# Finding the biaxial strain in the (001) plane at which Sc2TaVO8 (I-4) reached a chosen mean nearest-neighbour distance

Using r2SCAN in the unnamed code, we searched for the biaxial strain in the (001) plane at which the mean nearest-neighbour distance of Sc2TaVO8 (I-4) came to 1.8462 Å, within 0.0010 Å. Runs were possible only at the settings -3, -2, -1 and 0 %, so the calculations were limited to these values.

A first run was made at 0 %. It gave 1.8678 Å. At this point the value was too high. From physics, stretching a crystal usually moves its atoms apart. Following this, -2 % was run next and gave 1.8535 Å. A straight line through the last two runs reached the target at about -3.0 %. The nearest available setting was -3 %, which gave 1.8457 Å. This met the target of 1.8462 Å within the tolerance, so the search was complete.